# Data on Ca (fcc): pressure and the resulting density of states near the Fermi level

This section records a search for the pressure that brings the density of states near the Fermi level of Ca (fcc) to 1.232 states/eV per atom, with a tolerance of 0.009 states/eV per atom. All runs use PBE in FLEUR MaX-R8.1. Calculations are available only at the following settings: 0, 1, 2 and 4 GPa.

The first setting tried is 1 GPa, and the value there is 1.277 states/eV per atom. Too high so far. To find out which way to move, a second run is made at 0 GPa, and it yields 1.309 states/eV per atom.

Drawing a straight line through the last two results gives about 2.4 GPa for the target. The run is made at 2 GPa, the nearest available setting, and yields 1.238 states/eV per atom. This is within the tolerance, and the search ends after three runs.

The complete record of these runs follows, arranged in the order in which they were performed.

| pressure (GPa) | DOS within 0.2 eV of the Fermi level (states/eV per atom) |
|---|---|
| 1 | 1.277 |
| 0 | 1.309 |
| 2 | 1.238 |